**Dependence of the lattice parameter a of WN (WC type) on share of N replaced by B**

Calculations with r2SCAN in the unnamed plane-wave code are used to find the share of N replaced by B at which the lattice parameter a of WN (WC type) is 2.879 Å, within 0.001 Å. Within the present scheme, calculations are possible exclusively at 0, 3.7, 5.56 and 12.5 %.

The first run, at 0 %, gives 2.850 Å. The search began at an extreme of the available settings. The value obtained there was too low, which leaves only settings on one side. Of these, 5.56 % is taken next and gives 2.865 Å.

The straight line through the two most recent results meets the target at roughly 10.7 %. At 12.5 %, the nearest setting that can be used, the calculation gives 2.879 Å. Since this is within the tolerance, the search terminates here, having required three runs.